A series of vdW-DF-C09 calculations in SIESTA 5.4.2 was undertaken to establish the thickness of a film with (001) faces at which the work function of NiSi (Pnma) lies within 0.007 eV of 4.205 eV. The structures used here were relaxed beforehand with LDA. The runs are restricted to 5.5, 8.2, 10.9 and 13.7 Å, and no other settings are available.

The initial run was made at 8.2 Å and produced 4.334 eV.
This value is too high, and a single run does not show in which direction to proceed. A second run was therefore made at 13.7 Å, giving 4.345 eV.
The last step went in the wrong direction, so the next run was made on the other side, at 5.5 Å. It gave 4.207 eV.
This lies within the tolerance of the target, and the search is concluded after three runs.